### The maximum zone-centre phonon frequency without LO shift of crystals that contain silicon: a search for a given value

To identify which of 12 crystals that contain silicon reaches a maximum zone-centre phonon frequency without LO shift of 323 cm⁻¹ within 20 cm⁻¹, the maximum zone-centre phonon frequency without LO shift is calculated candidate by candidate with PET-OMAD-S as implemented in UPET 0.3.1. As a starting point, the mean nearest-neighbour distance of each candidate, as determined in earlier calculations, is shown below.

\begin{tabular}{lrr}
\hline
candidate & structure & mean nearest-neighbour distance (Å) \\
\hline
Hf3NbAlSi3 & Pm & 2.560 \\
HfMoSi & P-62m & 2.606 \\
SiPb2 & Imm2 & 2.730 \\
SiC & R-3m & 1.744 \\
TiSiC2 & P6\_3mc & 1.921 \\
SiGe5Pb4 & Imm2 & 2.608 \\
PdPtSi2 & P2\_1/m & 2.426 \\
W2Si3Ge & Amm2 & 2.606 \\
ZrPt3Si3Ge & Pm & 2.479 \\
Si4GeSn2C5 & Pm & 1.991 \\
MgSiAs2 & Pna2\_1 & 2.411 \\
RuWSi2 & Heusler & 2.577 \\
\hline
\end{tabular}

Earlier results for crystals that contain silicon show that those with a larger mean nearest-neighbour distance mostly have a lower maximum zone-centre phonon frequency without LO shift. This trend was used to guide the choice of candidates.

A value of 400 cm⁻¹ is found for the first candidate, MgSiAs2. The value is too high, and ZrPt3Si3Ge, having a larger mean nearest-neighbour distance of 2.479 Å, is therefore examined. It gives 364 cm⁻¹. A linear estimate from the two most recent results suggests a mean nearest-neighbour distance of roughly 2.556 Å. The closest candidate left is Hf3NbAlSi3, at 2.560 Å, which yields 430 cm⁻¹. The rule of thumb is not borne out by Hf3NbAlSi3, whose result lies further from the target. Factors other than the mean nearest-neighbour distance are evidently involved, and further candidates are calculated. To lower the result, a crystal with a larger mean nearest-neighbour distance is selected: SiPb2 (2.730 Å). Its calculation yields 281 cm⁻¹. The last two results, joined by a straight line, indicate a mean nearest-neighbour distance of approximately 2.682 Å. The candidate closest to this, SiGe5Pb4 (2.608 Å), gives 308 cm⁻¹. This crystal is therefore the one that was sought, and the search was concluded after five runs.